For AlGa2InSb4 (Pm), we look for the share of Sb replaced by As that gives a mean nearest-neighbour distance of 2.4942 Å within 0.0090 Å, using PBEsol calculations in the unnamed plane-wave code. We restrict the calculations to the settings 0, 25, 50, 75 and 100 %, since the setup admits no others.

The first run, at 25 %, gives 2.5920 Å. We are above the target and do not yet know the direction, so we probe 75 %. The result is 2.4914 Å. This lies within the tolerance, and the search ends after two runs. Exactly 2.4942 Å would follow at about 73.6 %, by interpolation between the runs.